### Crystals of space group Pa-3 screened for a target lattice parameter a

Among 11 crystals of space group Pa-3, the task is to find one with a lattice parameter a of 6.019 Å, within 0.080 Å. The lattice parameter a is calculated with LDA in VASP, one candidate at a time.

The known mean atomic mass of all candidates is listed below.

| candidate | mean atomic mass (u) |
|---|---|
| TaSe2 | 113 |
| RuO2 | 44 |
| AlAs | 51 |
| InAs | 95 |
| SiS2 | 31 |
| PtSb2 | 146 |
| IrO2 | 75 |
| AuSb2 | 147 |
| TaO2 | 71 |
| MnS2 | 40 |
| CuSe2 | 74 |

The selection is guided by a trend seen in earlier results for crystals of space group Pa-3: a higher mean atomic mass mostly comes with a larger lattice parameter a.

A first calculation for MnS2 gives a lattice parameter a of 5.400 Å. Since the value is too low, the next choice is TaO2, with a higher mean atomic mass of 71 u. The result is 5.004 Å. Contrary to the rule of thumb, TaO2 moved the result further from the target. This shows that the mean atomic mass is not all that matters. We continue. Since the value is too low, the next choice is TaSe2, with a higher mean atomic mass of 113 u. The result is 6.278 Å. A linear estimate puts the target at a mean atomic mass of about 104 u. Of the remaining crystals, InAs comes closest with 95 u, and its calculation gives 7.360 Å. For InAs, the value moved away from the target rather than toward it. The mean atomic mass is therefore not all that counts, and the search goes on. Since the value is too high, the next choice is CuSe2, with a lower mean atomic mass of 74 u. The result is 5.992 Å. With this result, the search for a crystal near 6.019 Å is complete.